The aim was to find the biaxial strain in the (010) plane at which the mean nearest-neighbour distance of TiNb (Cmmm) reached 2.8088 Å, within 0.0020 Å. This was determined by calculations with PBE in Quantum ESPRESSO 7.5. The available settings were limited to 0, +1, +2 and +3 %, and no runs were made at other values.

The first run, at 0 %, gave 2.8346 Å. At the outermost setting, the first run had returned a value above the target. The search continued on the one remaining side with +2 %, which gave 2.8096 Å. The result at +2 %, 2.8096 Å, met the target of 2.8088 Å, which ended the search after two runs.